Here we search for the pressure at which the lattice parameter a of ScP (rock salt) equals 5.138 Å to within 0.010 Å, using PBEsol in the unnamed plane-wave code. We can only run the calculation at 0, 4, 8 and 16 GPa.

Our first run is at 0 GPa and gives 5.250 Å. With the value too high at this point, the physics helps: pressure usually shortens the lattice parameters. Following that, the next setting is 8 GPa, which gave 5.133 Å. We have our answer: 8 GPa, with a result of 5.133 Å. That took two runs.